Question: which of 14 crystals of space group P-4m2 has a band gap on the k-point mesh of 3.32 eV, within 0.10 eV? The band gap on the k-point mesh is calculated with PBE+U in VASP 6.6.1, one candidate at a time. A gap below 0.1 eV counts as zero.

The formation energy of every candidate is known from earlier calculations and listed below.

| candidate | formation energy (eV/atom) |
|---|---|
| MnCr8Co3O16 | −2.18 |
| CoNi9Cu2O16 | −1.05 |
| CsK3Mn2F12 | −2.91 |
| MnNiF4 | −2.29 |
| Zn3Fe8SnO16 | −1.71 |
| Li3V8ZnO16 | −2.45 |
| Eu2Ga7Ag | −0.42 |
| Zn3Fe8CoO16 | −1.72 |
| MgZn3Fe8O16 | −1.84 |
| Ni9Cu3O16 | −1.00 |
| MnFeF4 | −2.72 |
| Eu2Ga5Cu3 | −0.34 |
| Sr2Eu2Pd7Sn9 | −0.66 |
| RbK3Cr2F12 | −2.97 |

For crystals of space group P-4m2, earlier results suggest that the band gap on the k-point mesh is mostly smaller where the formation energy is higher, so the choice follows the formation energy.

First candidate: Eu2Ga5Cu3, with a band gap on the k-point mesh of 0.00 eV. Since the result falls short of the target, the next candidate is chosen with a lower formation energy. This is MnFeF4, with a formation energy of −2.72 eV/atom, and its calculation yields 3.23 eV. That matches the target of 3.32 eV, so this is the crystal sought, found after two runs.